**Finding the biaxial strain in the (11-20) plane that gives SiGe (wurtzite) the wanted in-plane stress**

Using Tersoff in LAMMPS 22 Jul 2025, I search for the biaxial strain in the (11-20) plane at which the in-plane stress of SiGe (wurtzite) equals -2.28 GPa, within 0.40 GPa. The settings at which I am able to carry out runs are -2.4, -1.2, +1.2 and +2.4 %.

I start with a run at -2.4 % and obtain -4.85 GPa.

My result is too low at this point. Since more stretching needs more tensile stress, the next setting should be +1.2 %. It gives 2.15 GPa.

A linear estimate based on the last two runs gives about -1.1 %. Since -1.2 % is the nearest setting available, I run it and find -2.33 GPa.

With this I have reached -2.28 GPa within the tolerance, after three runs in all.